# A crystal with a chosen effective electron mass from among crystals that contain calcium

Among 10 crystals that contain calcium, we look for one whose effective electron mass comes to 0.133 mₑ within 0.020 mₑ, calculating the effective electron mass with TPSS in VASP for one candidate after another. The table below gives the minimum direct gap of every candidate, taken from earlier calculations.

```
candidate          structure  minimum direct gap (eV)
CaZrO3      cubic perovskite                    3.811
Ca2ScTaO6              Fm-3m                    3.271
BaCaTi2O6               Amm2                    2.323
CaPbTe2               P4/mmm                    1.142
Ca2ZrPbO6             P4/mmm                    1.520
BaCaSn2O6               Amm2                    1.871
BaCaZr2O6               Amm2                    3.831
CaSiAs2                I-42d                    1.385
BaCaHf2O6               Amm2                    4.161
Cs2CaV4O12            P4/mmm                    2.493
```

Previous calculations on crystals that contain calcium indicate that the effective electron mass is mostly larger where the minimum direct gap is larger. This relation, limited to crystals that contain calcium, is used to choose the next candidate.

The first candidate is Ca2ScTaO6, whose effective electron mass comes out as 0.551 mₑ.

This is too high, so a crystal with a smaller minimum direct gap comes next: Cs2CaV4O12, whose minimum direct gap is 2.493 eV. It gives 2.324 mₑ.

With Cs2CaV4O12 the result moves away from the target rather than towards it. The minimum direct gap is thus not all that matters, though it still guides the further search. Since the result exceeds the target, we turn to a smaller minimum direct gap and take CaPbTe2, with 1.142 eV, which gives 0.138 mₑ.

The value lies within the tolerance, so this is the crystal the search was meant to find.